### Screening crystals of space group P4/mmm for a chosen mean nearest-neighbour distance

Which of 9 crystals of space group P4/mmm has a mean nearest-neighbour distance of 2.49 Å, within 0.01 Å? The search answers this by calculating one candidate at a time with PET-OMat-S in UPET 0.3.1.

The following table gives the mean atomic mass of each candidate, known beforehand.

```
candidate   mean atomic mass (u)
Ga2RhRu                     85.9
Hf2Fe4SnC                   88.9
Al4CoNiPt2                  77.0
Al4Ni3Pt                    59.9
TiMo3                       83.9
Fe2NiCu                     58.5
Mn2PdRh                     79.8
Al2CoNi                     42.9
Rb2ScTlCl6                  63.3
```

The choice of candidates is guided by earlier results. For crystals of space group P4/mmm, those with a higher mean atomic mass mostly have a larger mean nearest-neighbour distance.

The first run is for Mn2PdRh. It gives 2.66 Å. This result is too high. A crystal with a lower mean atomic mass is therefore next. This is Fe2NiCu, with a mean atomic mass of 58.5 u. It gives 2.51 Å. Too high a value calls for a lower mean atomic mass. The next candidate is Al2CoNi, at 42.9 u. The result is 2.49 Å. This value is close enough to the target. No further crystal is checked.